I want to know at which biaxial strain in the (0001) plane the strain normal to the plane of GaGe2SbTe5 (P3m1) comes to 2.09 %, within 0.20 %. To find out, I run PBE+rVV10L calculations in VASP 6.6.1. The settings at which I am able to carry out runs are -2, -1, +1 and +2 %.

I begin at +2 %, which gives -2.42 %.

My result is too low at this point. Since a crystal that is stretched in a plane usually gets thinner across it, the next setting should be +1 %. It gives -1.18 %.

The linear estimate from the last two runs puts the target at about -1.6 %. The nearest setting I can use is -2 %, and there I get 2.18 %.

At -2 % the value is 2.18 %, which meets the target of 2.09 %. This took three runs.

The table below lists all the runs I have just described, in the order in which I made them.

| strain (%) | normal strain (%) |
|---|---|
| 2 | -2.42 |
| 1 | -1.18 |
| -2 | 2.18 |